For Sr2PtTeO6 (I4/m), the aim is to find the pressure at which the density comes to 7.194 g/cm³, within 0.010 g/cm³, using PBE calculations in VASP. Within this work, runs are possible at 0, 2, 4 and 6 GPa and at no other settings.

At 0 GPa, the first run yields 7.103 g/cm³. It is known that pressure raises the density. With the present value too low, the next run therefore uses 4 GPa, which yields 7.295 g/cm³. The last two runs, joined by a straight line, place the target at about 1.9 GPa. At 2 GPa, the nearest setting to that, the result is 7.201 g/cm³. The tolerance is satisfied at this point, which concludes the search.